# Looking among crystals of two elements for one with a given entropy at 298 K

Here the task is to pick, out of 9 crystals of two elements, one whose entropy at 298 K is 44 J/(K·mol of atoms), within 1 J/(K·mol of atoms). Each candidate is run separately with PBEsol in VASP.

Based on earlier calculations, the candidates have the following volume per atom:

```json
[
  {"candidate": "VW (CsCl type)", "volume per atom (Å³)": 14.2},
  {"candidate": "HfTi3 (Cu3Au type)", "volume per atom (Å³)": 17.8},
  {"candidate": "PtTe2 (CdI2 type)", "volume per atom (Å³)": 24.3},
  {"candidate": "AuPt3 (Cu3Au type)", "volume per atom (Å³)": 15.5},
  {"candidate": "LaPd (Cmcm)", "volume per atom (Å³)": 24.5},
  {"candidate": "V3Cr (Fm-3m)", "volume per atom (Å³)": 12.4},
  {"candidate": "CaPb3 (Cu3Au type)", "volume per atom (Å³)": 28.8},
  {"candidate": "VW3 (Fm-3m)", "volume per atom (Å³)": 15.0},
  {"candidate": "VZn3 (Cu3Au type)", "volume per atom (Å³)": 13.3}
]
```

Going by earlier results for crystals of two elements, those with a larger volume per atom mostly have a higher entropy at 298 K. This guides which one to try.

I began with HfTi3 and got an entropy at 298 K of 38 J/(K·mol of atoms). The value falls short, so the choice falls on PtTe2, which has a larger volume per atom of 24.3 Å³. It gives 41 J/(K·mol of atoms). Based on a straight line through the previous two results, a volume per atom of about 30.8 Å³ should do it. That makes CaPb3 (28.8 Å³) the best choice left, and it gives 52 J/(K·mol of atoms). The last two results, joined by a straight line, reach the target at a volume per atom of about 25.5 Å³. So next is LaPd, with 24.5 Å³, giving 48 J/(K·mol of atoms). After four runs, I have to report no hit. The guiding rule, together with what the runs gave, puts the volume per atom of the wanted crystal between 24.3 Å³ and 24.5 Å³, with 44 J/(K·mol of atoms) as the aim. No candidate left untried falls there. Nearest was PtTe2, with 41 J/(K·mol of atoms).